# Searching films with (110) faces that contain tellurium for a wanted value of electron affinity

We searched among 9 films with (110) faces that contain tellurium for one with an electron affinity of 4.8 eV, within 0.1 eV, calculating the electron affinity of one candidate at a time with LDA in GPAW. All crystal structures had been relaxed beforehand with PBEsol.

Earlier calculations had given the band gap for every candidate. These values are collected in the following table.

```
candidate          crystal structure                     film  band gap (eV)
Hf3Sn3Te2S10(110)                  –   8 Å, Te at the surface          0.258
SnPbTe2(110)                       –  10 Å, Sn at the surface          0.233
BaTe(110)                          –  10 Å, Ba at the surface          1.439
BaSrTe2(110)                       –  10 Å, Sr at the surface          1.543
BaCaTe2(110)                       –  10 Å, Ca at the surface          1.470
MgCdTe2(110)                   I-42d                    6.9 Å          1.902
HgTe(110)                          –  12 Å, Te at the surface          0.361
GaAgTe2(110)                   I-42d                    4.5 Å          1.770
BaPbTe2(110)                       –  10 Å, Pb at the surface          0.730
```

For films with (110) faces that contain tellurium, earlier results indicated that a larger band gap mostly went with a smaller electron affinity. We used this to choose among the candidates. For the first candidate, MgCdTe2(110), the calculation gave 3.8 eV. The last value fell short of the target, so BaTe(110), with its smaller band gap of 1.439 eV, was calculated next, giving 2.8 eV. For BaTe(110), the result went the wrong way despite the rule of thumb. Clearly band gap was not all that mattered, and the search continued. Since the value was below the target, the search moved to a smaller band gap with Hf3Sn3Te2S10(110), at 0.258 eV, which gave 5.5 eV. A straight line through the last two results put the target at a band gap of about 0.564 eV. Of the remaining candidates, BaPbTe2(110) came nearest, at 0.730 eV, and gave 4.8 eV. This crystal fell within the tolerance, so the search was complete after four runs.